# Finding the right biaxial strain in the (001) plane for a chosen in-plane stress in LaTaO4 (Pbca)

Calculations with r2SCAN, run in the unnamed plane-wave code, are used here to find the biaxial strain in the (001) plane that brings the in-plane stress of LaTaO4 (Pbca) to 6.789 GPa within 0.700 GPa. The search is confined to -2.4, -1.2, +1.2 and +2.4 %, as these are the only settings at which runs can be made.

The search opens at -2.4 %, with a result of -8.332 GPa. It is well established that more stretching needs more tensile stress. Given that the current value is too low, -1.2 % is the natural next choice, and it yields -4.157 GPa. Drawing a straight line through the last two results points to roughly +1.9 %. The closest setting on offer, +2.4 %, yields 6.436 GPa. Close enough: the search is complete.

Here are all of those runs side by side, in the order in which they were carried out.

| strain (%) | in-plane stress (GPa) |
|---|---|
| -2.4 | -8.332 |
| -1.2 | -4.157 |
| 2.4 | 6.436 |